The question is which of 11 crystals of three elements has a minimum direct gap of 0.651 eV, within 0.060 eV. The minimum direct gap is calculated with PBEsol+D3 in GPAW, one candidate at a time.

Values of the volume per atom from earlier calculations are available for all candidates and are given in the table.

\begin{tabular}{lrr}
\hline
candidate & structure & volume per atom (Å³) \\
\hline
Ga3AlAs4 & P3m1 & 22.64 \\
GaAlSb2 & Pmn2\_1 & 28.44 \\
Al2GaSb3 & P3m1 & 28.50 \\
ZnGeN2 & R-3m & 9.33 \\
AlGa3P4 & P3m1 & 20.31 \\
Al2CdS4 & spinel & 18.80 \\
Ga3AlN4 & P3m1 & 11.39 \\
GaIn3H12 & R-3m & 15.31 \\
GaInS2 & P-3m1 & 23.01 \\
Ga4SeS3 & P3m1 & 21.69 \\
AlIn2As3 & I-4m2 & 25.72 \\
\hline
\end{tabular}

In earlier results for crystals of three elements, the minimum direct gap mostly falls as the volume per atom rises, and this relation guided which candidate came next.

1. The search begins with Ga4SeS3, which gives 1.337 eV.
2. This is too high, so a crystal with a larger volume per atom is taken next: GaAlSb2, with a volume per atom of 28.44 Å³. It gives 0.824 eV.
3. As the value is above the target, Al2GaSb3 is chosen next for its larger volume per atom of 28.50 Å³, and it gives 0.616 eV.

Its result meets the target of 0.651 eV within the tolerance, which identifies it as the crystal sought.